This search looks for the share of Au replaced by Co that brings the density of ThAu2 (P6/mmm) to 11.657 g/cm³, within 0.200 g/cm³, using PET-OMat-S in UPET. The settings open to us are limited to 0, 25, 50, 75 and 100 %.

Run one is at 0 % and gives 15.185 g/cm³. First run at an end of the range: too high. Remaining settings all lie on one side, and 25 % is next, with 13.922 g/cm³. By a straight line through the last two points, the target lies at about 70 %. The run at 75 %, the closest setting available, gives 11.755 g/cm³. Close enough to 11.657 g/cm³, and the search stops here.